Which of 11 crystals that contain indium has an elastic constant C33 of 363.40 GPa, within 10.00 GPa? Candidates were calculated one at a time using PBEsol in the unnamed plane-wave code. Values of mean nearest-neighbour distance for all candidates, taken from previous calculations, were as follows.

```
candidate           mean nearest-neighbour distance (Å)
Zn2InN (R-3m)                                      2.32
Al3GaIn2Sb6 (P3m1)                                 2.69
Y3Sc2InN6 (P3m1)                                   2.33
ScInCu2O4 (P-3m1)                                  1.90
InN (wurtzite)                                     2.16
Al2InSbAs2 (P3m1)                                  2.54
GaIn2As2N (I-4m2)                                  2.34
In2Rh (I4/mcm)                                     2.75
In2Ni3Sn (P-6m2)                                   2.60
LuGa2InO6 (P-3m1)                                  1.99
Sc3AlInN5 (R3m)                                    2.20
```

Earlier results for crystals that contain indium showed that those with a larger mean nearest-neighbour distance mostly had a lower elastic constant C33. This trend was used to choose the next candidate. Run one was done for LuGa2InO6 and gave 269.43 GPa. The value was below the target. ScInCu2O4 followed, with a smaller mean nearest-neighbour distance of 1.90 Å, and yielded 367.13 GPa. This crystal fulfilled the target, 363.40 GPa, and the search ended after two runs.